**Finding the biaxial strain in the (11-20) plane that gives MgSiO3 (R-3) the in-plane stress I want**

The aim is to locate the biaxial strain in the (11-20) plane for which the in-plane stress of MgSiO3 (R-3) comes to -13.937 GPa within 1.000 GPa, using PET-OMAD-S+D3(BJ) in UPET 0.3.1. The choice is restricted to -3, -1.5, +1.5 and +3 %, since those are the only settings at which runs can be made.

A first calculation at -1.5 % comes out at -6.654 GPa. Because more stretching needs more tensile stress, a result that is too high points toward -3 %. Running that setting gives -14.145 GPa. That falls within the tolerance, so no further runs are needed.